# Matching a specified volume per atom among crystals that contain oxygen

Target: volume per atom of 11.8 Å³, tolerance 0.4 Å³. Candidates: 11 crystals that contain oxygen. Method: MACE-MPA-0. Program: MACE. Calculations are made one candidate at a time. The following table gives the mean atomic mass of every candidate, which is available in advance.

| candidate | mean atomic mass (u) |
|---|---|
| Ti3Zn2O8 (R-3m) | 31.0 |
| SnSiO4 (P-42_1m) | 35.1 |
| Zr2GeO6 (C222) | 39.0 |
| LiTiO2 (I4_1/amd) | 21.7 |
| Zr2HfTiSi4O16 (C2) | 32.4 |
| Mn4CdO8 (C2/m) | 35.4 |
| MgCdO2 (Pmmn) | 42.2 |
| SnPbSb2Cl2O4 (Amm2) | 70.4 |
| Ti4AlInO2 (P-6m2) | 45.7 |
| La3Lu4YO12 (Pm) | 69.9 |
| MgSiO3 (R-3) | 20.1 |

Earlier results for crystals that contain oxygen show that those with a higher mean atomic mass mostly have a larger volume per atom. This guides the choice of candidates. For MgSiO3, the first crystal calculated, the volume per atom comes out as 9.0 Å³. The value is too low. Ti3Zn2O8, with its higher mean atomic mass of 31.0 u, is calculated next and yields 11.6 Å³. Ti3Zn2O8 meets the target with 11.6 Å³. The search required two runs.